# Which share of Na replaced by K gives Na3Sb (P6_3/mmc) the wanted lattice parameter c

Runs with r2SCAN in VASP 6.6.1 determine at which share of Na replaced by K the lattice parameter c of Na3Sb (P6_3/mmc) equals 10.7377 Å, within 0.0600 Å. Only the settings 0, 16.7, 66.7, 83.3 and 100 % are available for runs.

The search begins at 16.7 %, with a result of 9.9327 Å. The value lies below the target. A single run gives no direction, so we try 0 % next and obtain 9.4766 Å. From a linear estimate on the last two points, the target lies at about 46 %. The run at the nearest setting, 66.7 %, gives 10.0688 Å. We keep the direction and extend the step to 100 %. The result is 10.7723 Å. The run at 100 % gives 10.7723 Å, which meets the target of 10.7377 Å. The search takes four runs. Interpolating between the runs puts exactly 10.7377 Å at about 98.4 %.

The runs described above appear below in the order in which they were carried out.

```
share replaced (%),c (Å)
16.7,9.9327
0,9.4766
66.7,10.0688
100,10.7723
```